We look among 13 crystals that contain niobium for a minimum direct gap of 1.526 eV within 0.100 eV, calculating one candidate after another with vdW-DF-cx in SIESTA.

Volume per atom for each candidate, from earlier calculations:

```
candidate      structure  volume per atom (Å³)
NbAlO4          P2_12_12                10.248
NbBiO4              Cmmm                14.365
LiNbAlBiO6            Pm                11.867
NaNbSe2         P6_3/mmc                20.461
LiNbCl6              R-3                22.721
NbRhSi      half-Heusler                16.904
NbAlBr2N2             Pm                17.401
NaLiTaNbO6            R3                11.450
LiNbO3              C2/m                11.882
KNbO3               P4mm                12.900
NbCuSe2O7           Cmcm                13.069
Lu2NbAlO7             Cm                14.149
Nb2O5             I4/mmm                18.960
```

In earlier results for crystals that contain niobium, volumes per atom and minimum direct gaps mostly move in opposite directions, a larger volume per atom going with a smaller minimum direct gap. This guides the choice. The first candidate is NbRhSi, with a minimum direct gap of 0.746 eV. Below the target, so a smaller volume per atom is needed: Lu2NbAlO7, at 14.149 Å³, gives 4.042 eV. The result is too high. NbBiO4, with the larger volume per atom of 14.365 Å³, follows and gives 1.458 eV. This matches 1.526 eV within the tolerance, so this crystal is the one looked for.